The task is to find the biaxial strain in the (0001) plane that brings the strain normal to the plane of Mg2TeS (P3m1) to 1.2 %, within 0.2 %. Each run is a calculation with SevenNet-0 in SevenNet 0.13.0. Only the settings -2, -1, +1 and +2 % are available for the calculations.

At -2 %, the calculation gives 2.1 %.

The value so far is too high. We know that a crystal that is stretched in a plane usually gets thinner across it. This tells us which side to search. The next setting is +1 %, and it gives -1.1 %.

We draw a straight line through the last two results. It meets the target near -1.2 %. We run at -1 %, the closest setting, and get 1.1 %.

The tolerance is met. The search took three runs.

The table below lists all runs described above. They appear in the order in which they were made.

```
strain (%)  normal strain (%)
-2                        2.1
1                        -1.1
-1                        1.1
```